Pressure as a means of setting the density of WMoN (R3m)

The question addressed here is what pressure gives WMoN (R3m) a density of 13.528 g/cm³, allowing a deviation of 0.010 g/cm³. It is answered by calculations with SevenNet-l3i5 in SevenNet. The available settings are limited to 0, 1.5, 3, 4.5 and 6 GPa.

A first calculation at 0 GPa gives a value of 13.345 g/cm³.
The result up to this point is too low. Given that pressure raises the density, the setting 1.5 GPa is taken next, and it gives 13.406 g/cm³.
Fitting a straight line to the two most recent points suggests about 4.5 GPa. The closest setting that can be used is 4.5 GPa, where the result is 13.523 g/cm³.
This value meets the target within the tolerance, and the search is therefore complete.